There are 9 crystals of space group P6_3mc to choose from. We want a maximum zone-centre phonon frequency without LO shift of 863.5 cm⁻¹, with a tolerance of 20.0 cm⁻¹. The unnamed code computes one candidate at a time with r2SCAN.

Earlier calculations give the volume per atom of each candidate. The table lists these values.

| candidate | volume per atom (Å³) |
|---|---|
| Zn2HgTe3 | 30.796 |
| YScCO | 15.398 |
| Al2InN3 | 12.052 |
| TiRuWC | 12.655 |
| ZnS | 19.569 |
| CaGaAsO | 18.861 |
| NbSiC2 | 12.328 |
| HgS | 26.061 |
| CdS | 25.390 |

Among crystals of space group P6_3mc, a larger volume per atom mostly goes with a lower maximum zone-centre phonon frequency without LO shift. Earlier results show this. We use it to pick the next candidate.

The first calculation is for YScCO. It yields 645.2 cm⁻¹.

Too low. The next candidate needs a smaller volume per atom. We take Al2InN3, at 12.052 Å³. The result is 860.1 cm⁻¹.

This crystal fits. The search is complete after two runs.